Target: a density of 1.95 g/cm³ for H5C9Cl (P-1), within 0.02 g/cm³. Calculations with rVV10 in VASP 6.6.1 search over pressure. Available settings for runs: 0, 2, 4 and 6 GPa, and none in between.

A first calculation at 0 GPa yields 1.62 g/cm³.

Because pressure raises the density, a value that is too low points to 4 GPa. That setting gives 1.87 g/cm³.

A linear estimate from the last two runs puts the target near 5.3 GPa. The closest setting, 6 GPa, yields 1.95 g/cm³.

The result lies within tolerance, and the search is complete after three runs.